One of 10 crystals that contain niobium is to be identified whose Young's modulus comes to 353.8 GPa, within 10.0 GPa. The candidates are calculated in turn with PET-OMat-S in UPET 0.3.1. Earlier calculations provide the formation energy for all candidates. These values are collected below.

```
candidate,formation energy (eV/atom)
ZrNb2MoN4 (P3m1),-0.9017
TaNbRh6 (P4/mmm),-0.5572
TiNbCu2 (Pmmm),0.0168
Ta3Nb3P4N2 (P1),-0.7435
Nb2GaCoS2 (Pm),-0.5779
Sc2HfNbAg4 (Pmm2),0.0111
TaNbMoC2 (R3m),-0.4602
HfTi2NbN4 (P2/m),-1.5737
NbNiSi (half-Heusler),-0.3828
TaNb3C4 (C2/m),-0.5552
```

For crystals that contain niobium, previous calculations indicate that the Young's modulus is mostly lower where the formation energy is higher. The candidates are selected on this basis. Starting with TaNbMoC2, one obtains 321.1 GPa. The result falls short of the target. The next candidate is therefore Nb2GaCoS2, whose formation energy is lower at -0.5779 eV/atom. Its result is 157.4 GPa. Against the expected tendency, Nb2GaCoS2 lies further from the target than the previous candidate. The formation energy is thus not the only factor, and the search goes on. Since the value is too low, the search moves to a lower formation energy and takes HfTi2NbN4 (-1.5737 eV/atom), which yields 347.7 GPa. The crystal thus meets the target of 353.8 GPa, and no further candidate is examined.